For Si7Sn (P2_1/m), the strain along [001] under uniaxial stress is sought at which the volume per atom comes to 21.35 Å³ (within 0.02 Å³). The runs use LDA in VASP 6.6.1. Only the settings -1.6, -0.8, 0, +0.8 and +1.6 % are available for runs.

The search starts at +0.8 %, which gives 21.26 Å³.

The result so far is too low. As stretching a crystal usually gives it more volume, the search moves to +1.6 %, which yields 21.34 Å³.

That is within the tolerance. The search stops here, after two runs.